Which strain along [010] under uniaxial stress gives ZnP2O6 (Cc) the wanted uniaxial stress

This search looks for the strain along [010] under uniaxial stress at which the uniaxial stress of ZnP2O6 (Cc) comes to -0.27 GPa, within 0.07 GPa, using PET-OMat-S in UPET. The search is limited to the settings -1, -0.5, +0.5 and +1 %.

The first run, at +1 %, gives 0.70 GPa. The value so far is too high. Since more stretching needs more tensile stress, the search moves to +0.5 %, which gives 0.35 GPa.

A straight line through the last two runs reaches the target at about -0.39 %. The nearest available setting is -0.5 %, which gives -0.31 GPa. The target of -0.27 GPa is met within the tolerance, so no further run is needed.

The table below lists all runs described above in the order in which they were made.

| strain (%) | uniaxial stress (GPa) |
|---|---|
| 1 | 0.70 |
| 0.5 | 0.35 |
| -0.5 | -0.31 |